For YB2 (P6/mmm), I searched for the pressure that gives a Young's modulus of 392 GPa within 3 GPa, using calculations with PBEsol in VASP. The settings available to me were 0, 4, 8 and 12 GPa, and no others.

I began with a run at 0 GPa, which gave 370 GPa. Since I had started at one end of the range and the result was too low, I could only move in one direction. I chose 4 GPa next, and it gave 392 GPa. Since this lies within the tolerance, I took it as the final result and stopped.